## Search over pressure for a target elastic constant C11 of Te (P3_121)

Target: an elastic constant C11 of 41.1 GPa (tolerance 1.0 GPa) for Te (P3_121), to be reached by adjusting the pressure. Method r2SCAN, code VASP. Calculations are limited to 0, 0.5, 1, 1.5 and 2 GPa.

The search begins at 0 GPa, which gives 20.6 GPa.

The value from the first run, taken at a range limit, is under the target. The search continues on the one open side with 1 GPa, which gives 34.2 GPa.

A linear estimate from the last two runs puts the target near 1.51 GPa. The next run is at 1.5 GPa, the closest setting available, and gives 41.4 GPa.

That meets the target of 41.1 GPa. Search complete.